### Finding the pressure at which HfTi2Pb3O9 (Cmmm) reaches a given volume per atom

Consider HfTi2Pb3O9 (Cmmm). Calculations with r2SCAN in VASP 6.6.1 are used to find the pressure at which its volume per atom equals 12.59 Å³, to within 0.03 Å³. In this exercise the calculations can be carried out only at the settings 0, 2, 4 and 8 GPa, so the answer must be chosen from among these values.

We begin at 0 GPa and obtain 12.85 Å³.
So far the value is too high. Since pressure lowers the volume per atom, the next setting should lie on the side that corrects this, and we therefore try 4 GPa, which gives 12.58 Å³.
This is within the tolerance of the target, so the search ends here.
An interpolation between the runs places the exact value of 12.59 Å³ at about 3.85 GPa.